Goal: find a crystal among 13 crystals that contain magnesium with a formation energy of -1.46 eV/atom ± 0.07 eV/atom. Each candidate gets its own PBEsol run in VASP. From earlier calculations, the volume per atom of each candidate is already known:

| candidate | volume per atom (Å³) |
|---|---|
| BaMgCdTeO6 (F-43m) | 12.6 |
| Mg4Ag3PdSb4 (P-43m) | 22.0 |
| Mg3HgS4 (P3m1) | 23.3 |
| MgPb (Pmma) | 25.2 |
| BaLi2MgP2O8 (P-3m1) | 11.8 |
| Mg2Cd2HgTe5 (R3m) | 34.0 |
| Mg5Se2S3 (R3m) | 23.9 |
| MgZn6CdO8 (Cm) | 12.3 |
| Mg2Bi2O7 (C2/m) | 14.8 |
| MgHg3Te4 (Cm) | 34.3 |
| Li3MgCd4 (P-4m2) | 18.5 |
| MgZn3Cd2O6 (Cm) | 13.2 |
| MgHgSb (half-Heusler) | 26.2 |

Past results on crystals that contain magnesium point one way. A larger volume per atom usually comes with a higher formation energy, and that helps decide what to try.

First candidate: Mg2Cd2HgTe5. Its formation energy comes out at -0.50 eV/atom. The result is above the target, so the next candidate should have a smaller volume per atom. MgPb has 25.2 Å³ and comes out at -0.08 eV/atom. Against the rule of thumb, MgPb moved away from the target. Volume per atom is a guide, not the whole story. Since the value exceeds the target, the next candidate should have a smaller volume per atom. I chose MgZn6CdO8 (12.3 Å³) and obtained -1.57 eV/atom. A straight line through the last two results puts the target at a volume per atom of about 13.3 Å³. Among the remaining candidates, MgZn3Cd2O6 comes nearest, at 13.2 Å³. It gives -1.50 eV/atom. This result fits, so this crystal is the answer and the search ends.